Calculations with HSEsol in the unnamed code are used to find the strain along [010] under uniaxial stress at which the volume per atom of MoAs (Pnma) comes to 15.51 Å³, within 0.01 Å³. The choice is limited to -0.75, 0, +0.75 and +1.5 %, since these are the only settings at which runs can be made.

The result of the first run, at 0 %, is 15.57 Å³. Here the value is too high, and stretching a crystal usually gives it more volume. This points to -0.75 % as the next setting, which yields 15.51 Å³. This meets the target of 15.51 Å³ within the tolerance, and no further runs are needed.